The task is to find, among 10 crystals of space group P6_3/mmc that contain arsenic, a crystal with a minimum optical phonon frequency of 48 cm⁻¹ give or take 3 cm⁻¹. We work through the candidates one by one, using PBEsol in VASP 6.6.1. For each candidate, the volume per atom is already known from earlier calculations. The values are collected in the following table.

| candidate | volume per atom (Å³) |
|---|---|
| Li3As | 15.690 |
| KHgAs | 29.505 |
| Nb2SiAs | 17.127 |
| CaInAs | 24.654 |
| BaAuAs | 26.514 |
| BaLiAs | 26.347 |
| SrIn2As2 | 27.962 |
| Nb2AsC | 14.029 |
| MoAs | 15.853 |
| Li2CuAs | 14.577 |

When choosing among crystals of space group P6_3/mmc that contain arsenic, it helps that a larger volume per atom has mostly gone with a lower minimum optical phonon frequency in earlier results for such crystals. We let this guide the search.

We begin with Nb2AsC, which gives 115 cm⁻¹.

Too high. The next candidate should have a larger volume per atom, so we pick KHgAs, with 29.505 Å³, and get 30 cm⁻¹.

A straight line through the last two results puts the target at a volume per atom of about 26.228 Å³. Of the candidates left, BaLiAs comes nearest (26.347 Å³), and it gives 62 cm⁻¹.

A linear estimate from the last two results suggests a volume per atom of roughly 27.729 Å³. SrIn2As2, with 27.962 Å³, is the nearest candidate left, and its result is 31 cm⁻¹.

Drawing a straight line through the last two results, we expect the target near a volume per atom of 27.076 Å³. The closest remaining candidate is BaAuAs, at 26.514 Å³, which gives 52 cm⁻¹.

After five runs, we have to stop here. The results and the search rule point to a volume per atom somewhere from 26.514 Å³ to 27.962 Å³, and no candidate we have not yet tried lies in that window. The nearest we came was BaAuAs's value of 52 cm⁻¹.